The target is a uniaxial stress of -4.77 GPa for GaN (wurtzite), with a tolerance of 0.70 GPa. The setting varied is the strain along [0001] under uniaxial stress. Each run uses PBE in VASP 6.6.1. Calculations could be carried out at -2, -1, +1 and +2 % and at no other settings.

At -1 %, the calculation yields -3.28 GPa. The result so far is too high. It is known that more stretching needs more tensile stress. The next run therefore uses -2 %. It gives -6.56 GPa. Between -2 % and -1 % there is no further setting to try. The target of -4.77 GPa falls between their results, yet neither is close enough. Of the two, -1 % comes closest with -3.28 GPa. A straight line through both results crosses the target at roughly -1.5 %.